The aim is to find the share of Ga replaced by In at which the mean nearest-neighbour distance of GaAs (zinc blende) reaches 2.55 Å, within 0.01 Å. Calculations with PBE+D3(BJ) in CP2K 2026.2 answer this. Only the settings 0, 25, 50, 75 and 100 % were available for the runs.

The first run, at 25 %, gives 2.50 Å. The value falls short of the target. A second run at 75 % is needed to find the direction. It yields 2.56 Å. This is close enough to the target value of 2.55 Å. The search therefore ends.